Sought is the crystal among 8 crystals with the rock-salt structure with a lattice parameter a of 5.5330 Å, within 0.0600 Å. The lattice parameter a is calculated one candidate at a time with RPBE in VASP.

The following table gives the mean atomic mass of each candidate, known in advance.

| candidate | mean atomic mass (u) |
|---|---|
| InHg | 158 |
| CdO | 64 |
| MgS | 28 |
| GaN | 42 |
| BiTe | 168 |
| CdS | 72 |
| CdSe | 96 |
| SnSe | 99 |

In choosing among the candidates, use is made of the observation that, for crystals with the rock-salt structure, a higher mean atomic mass mostly goes with a larger lattice parameter a.

InHg is calculated first, giving 6.3029 Å. The result is too high. SnSe, whose mean atomic mass is lower at 99 u, follows and gives 6.1305 Å. This is too high, so a crystal with a lower mean atomic mass is taken next: CdO, with 64 u. It gives 4.8364 Å. The linear estimate based on the last two results is a mean atomic mass of 83 u. CdS, with 72 u, is the closest candidate left, and 5.5717 Å is obtained. This matches 5.5330 Å within the tolerance, so the search is concluded with this crystal.